For ZrN (rock salt), the product of resistivity and mean free path depends on the biaxial strain in the (001) plane. The aim is to find the setting that gives 6.40 ×10⁻¹⁶ Ω m² within a tolerance of 0.01 ×10⁻¹⁶ Ω m², and PBEsol calculations in Quantum ESPRESSO 7.5 are used for this. It is assumed that runs are possible at -3, -2, -1 and 0 % and at no other settings.

A first run is made at 0 %, and a value of 6.55 ×10⁻¹⁶ Ω m² is obtained. A result that is too high was obtained at the extreme setting used first. Hence only the settings on the remaining side need be considered. With -2 %, the value 6.42 ×10⁻¹⁶ Ω m² is found. Since the last step did not go far enough, -3 % is tried next, in the same direction. The result is 6.36 ×10⁻¹⁶ Ω m². The search is ended without success. Although 6.40 ×10⁻¹⁶ Ω m² is bracketed by the results for -3 % and -2 %, both lie outside the tolerance. The best available setting is -2 %, with 6.42 ×10⁻¹⁶ Ω m², while interpolation suggests that the target would be reached at about -2.3 %.